Which of 14 crystals of two elements has a maximum zone-centre phonon frequency without LO shift of 1619.57 cm⁻¹, within 20.00 cm⁻¹? The maximum zone-centre phonon frequency without LO shift is calculated with PET-OMAD-S in UPET, one candidate at a time. The table lists the mean nearest-neighbour distance of every candidate, taken from earlier calculations.

```
candidate,structure,mean nearest-neighbour distance (Å)
SnC,zinc blende,2.180
VAl3,I4/mmm,2.640
NiRu,P4/mmm,2.564
NbZn3,Cu3Au type,2.742
TaNb,P4/nmm,2.832
MoB,Cmcm,2.076
LaC2,I4/mmm,1.750
WSi,WC type,2.512
LuAl3,Cu3Au type,2.938
Si5Sn3,C2/c,2.440
Li3P,P6_3/mmc,2.458
Ru11Mo,R32,2.631
HfSi2,I4/mmm,2.662
Ru3W,R-3m,2.632
```

The candidates are crystals of two elements. Earlier results for crystals of two elements indicate that a larger mean nearest-neighbour distance mostly comes with a lower maximum zone-centre phonon frequency without LO shift, and this guides which candidate is tried. Starting with Ru3W, the calculated maximum zone-centre phonon frequency without LO shift is 229.83 cm⁻¹. This is too low, so a crystal with a smaller mean nearest-neighbour distance is next: LaC2, with 1.750 Å. It gives 1610.35 cm⁻¹. This crystal is the one sought, and the search ends after two runs.